There are 14 films with (11-20) faces that contain sulfur to choose from. The aim is an electron affinity of 3.02 eV, within 0.06 eV. Candidates are calculated one after the other with HSE06 in VASP 6.6.1. The structures used here were not relaxed with the same method. Their relaxation had been done with PBEsol. The table below gives the band gap for each candidate. These values come from earlier calculations.

| candidate | crystal structure | film | band gap (eV) |
|---|---|---|---|
| GeSn2Te2S(11-20) | P3m1 | 4.2 Å | 1.545 |
| MgCdSeS(11-20) | R3m | 6.2 Å | 3.229 |
| Mg5SeS4(11-20) | R3m | 8.1 Å | 4.050 |
| Hg2SeS(11-20) | P3m1 | 8.5 Å | 1.671 |
| Sn2SeS(11-20) | R-3m | 8.3 Å | 1.228 |
| MgZn2CdS4(11-20) | R3m | 9.8 Å | 3.435 |
| Mg2TeS(11-20) | – | 9 Å, S at the surface | 3.584 |
| ZnS(11-20) | wurtzite | 3.8 Å | 4.319 |
| MgZnCd2S4(11-20) | P3m1 | 10.0 Å | 3.204 |
| Pb2TeS(11-20) | R-3m | 8.7 Å | 1.646 |
| MgS2(11-20) | R-3m | 3.9 Å | 2.854 |
| Sr4Ca6S5F10(11-20) | – | 10 Å, Sr at the surface | 3.569 |
| Zn2TeS(11-20) | P3m1 | 8.1 Å | 2.973 |
| In2CS(11-20) | P3m1 | 7.6 Å | 1.177 |

For films with (11-20) faces that contain sulfur, earlier results link band gap and electron affinity. When the band gap is larger, the electron affinity is mostly smaller. This guides the search. The search begins with MgZn2CdS4(11-20), which gives 3.27 eV. The result is too high. The search moves to a larger band gap. The next candidate is Mg2TeS(11-20), at 3.584 eV. It yields 3.04 eV. The value meets the target of 3.02 eV. The search ends with this crystal.